To find the pressure at which ZnSiN2 (P3m1) has a density of 4.84 g/cm³ (within 0.01 g/cm³), I ran PBE calculations in GPAW. The set of possible settings is fixed: 0, 3, 6 and 9 GPa.

A first calculation at 0 GPa returns 4.67 g/cm³. So far the value is too low. The next setting follows from the fact that pressure raises the density, which points to 3 GPa. Its result is 4.76 g/cm³. From the last two runs, a linear estimate lands at about 5.7 GPa. At 6 GPa, the closest setting available, the result is 4.83 g/cm³. That is within the tolerance, so the search stops here.